The aim is to find which of 9 crystals of space group Cm that contain selenium has a Debye temperature of 169.2 K, to within 3.0 K. The Debye temperature is calculated for one candidate at a time with PET-OMAD-S in UPET.

For reference, the table below lists the mean nearest-neighbour distance of every candidate from previous calculations.

| candidate | mean nearest-neighbour distance (Å) |
|---|---|
| Cu2HgSiTeSeS2 | 2.3128 |
| Mg2TeSe | 2.6318 |
| Cu2HgGeTeSeS2 | 2.3678 |
| Cd4TeSe3 | 2.6576 |
| Cu2HgSnTeSeS2 | 2.3933 |
| Sc3SbTe5Se | 2.8202 |
| Tl2Bi2Te3Se | 3.0880 |
| Mg4TeSe3 | 2.5976 |
| Zn5CdTe2Se3S | 2.4523 |

The choice is guided by earlier results for crystals of space group Cm that contain selenium: in these, the Debye temperature is mostly lower where the mean nearest-neighbour distance is larger. The first calculation, for Cu2HgSnTeSeS2, gives a Debye temperature of 202.6 K. Too high, so Cd4TeSe3 is chosen next for its larger mean nearest-neighbour distance of 2.6576 Å. Its result is 170.9 K. This crystal is therefore the one that was looked for, and no further candidates need checking.